Dependence of the mean nearest-neighbour distance of Si (diamond) on share of Si replaced by C

Calculations with PBEsol in GPAW 26.7.0 serve to find the share of Si replaced by C that brings the mean nearest-neighbour distance of Si (diamond) to 1.554 Å, to within 0.030 Å. Calculations are available only at 0, 37.5, 50, 87.5 and 100 %, so the answer must be chosen from these settings.

The search begins at 50 % with a value of 1.891 Å. With the value above the target and no slope available from one run, a second run is made at 100 %, giving 1.540 Å. At 100 %, the result of 1.540 Å is close enough to 1.554 Å. In total the search took two runs.